The aim is to find the biaxial strain in the (001) plane that brings the volume per atom of FeNi3 (Cu3Au type) to 11.16 Å³, with a tolerance of 0.01 Å³. Runs were done with EAM in LAMMPS 22 Jul 2025. Only a fixed set of settings can be used for the runs, namely -1, 0, +1 and +2 %.

The initial run was done at 0 % and yields 11.10 Å³. The value so far is too low. Since stretching a crystal usually gives it more volume, the next run uses +2 %, which gives 11.21 Å³. A linear estimate from the last two runs puts the target at about +1.1 %. The closest setting available, +1 %, was used and gives 11.16 Å³. The target of 11.16 Å³ is thus met within tolerance, and the search stops here.